## Target effective electron mass in crystals that contain platinum: a candidate search

The question is which of 14 crystals that contain platinum has an effective electron mass of 0.534 mₑ, within 0.030 mₑ. The effective electron mass is calculated for one candidate at a time with r2SCAN+D3(BJ) in VASP.

From earlier calculations, band gap is available for every candidate and is given in the table below.

| candidate | band gap (eV) |
|---|---|
| PtO2 (CdI2 type) | 1.59 |
| PtSn3S8 (P-3m1) | 1.61 |
| ZrPtSn2Se8 (P2/m) | 0.49 |
| TiPt2Se4S2 (Cm) | 0.63 |
| HfPtSnS6 (Cm) | 1.45 |
| Pt2Sn2SeS7 (Cm) | 1.23 |
| PtSn2S6 (C2/m) | 1.54 |
| ZrPtS4 (P2/m) | 0.90 |
| HfPtS4 (P3m1) | 1.04 |
| Zr2PtS6 (P-31m) | 1.47 |
| Zr4HfPtS12 (C2/m) | 1.21 |
| Hf4PtSe8S2 (P3m1) | 0.58 |
| PdPt3S8 (R-3m) | 0.56 |
| HfPtSe4 (P2/m) | 0.37 |

Among crystals that contain platinum, band gap and effective electron mass mostly rise together according to earlier results. This trend was used to pick the next candidate. The first candidate is ZrPtSn2Se8, for which an effective electron mass of 0.477 mₑ is obtained. This is too low, so a crystal with a larger band gap is taken next: Hf4PtSe8S2, with a band gap of 0.58 eV. It gives 0.517 mₑ. This is therefore the crystal that was being looked for, with the target of 0.534 mₑ met within tolerance.